Which of 12 crystals that contain bismuth has a band gap of 4.608 eV, within 0.070 eV? We calculate the band gap one candidate at a time with HSE06 in VASP. Geometries come from an earlier relaxation with r2SCAN.

The mean atomic mass, already known, is listed for each candidate:

<table>
<tr><th>candidate</th><th>mean atomic mass (u)</th></tr>
<tr><td>BiPSe4 (Cmcm)</td><td>93</td></tr>
<tr><td>Na3Bi (P6_3/mmc)</td><td>69</td></tr>
<tr><td>LaBiTe2O (P4/nmm)</td><td>124</td></tr>
<tr><td>Sr2Ca2BiSbO (I4mm)</td><td>86</td></tr>
<tr><td>RbMnBi (P4/nmm)</td><td>116</td></tr>
<tr><td>InAu2BiO4 (P-3m1)</td><td>98</td></tr>
<tr><td>Cd2Sn2BiSb3 (C2)</td><td>130</td></tr>
<tr><td>GaInBiAs (P-4m2)</td><td>117</td></tr>
<tr><td>TaNbBiAs (Cm)</td><td>139</td></tr>
<tr><td>TaBi2AsO8 (P2/c)</td><td>67</td></tr>
<tr><td>In4Bi3As (P-43m)</td><td>145</td></tr>
<tr><td>AgBiO2 (R-3m)</td><td>87</td></tr>
</table>

The choice is guided by earlier results for crystals that contain bismuth: those with a higher mean atomic mass mostly have a smaller band gap.

The calculation begins with Cd2Sn2BiSb3 and yields 0.000 eV.

This is too low, so a crystal with a lower mean atomic mass follows: TaBi2AsO8 (67 u), giving 4.597 eV.

The search stops here: this is the crystal sought.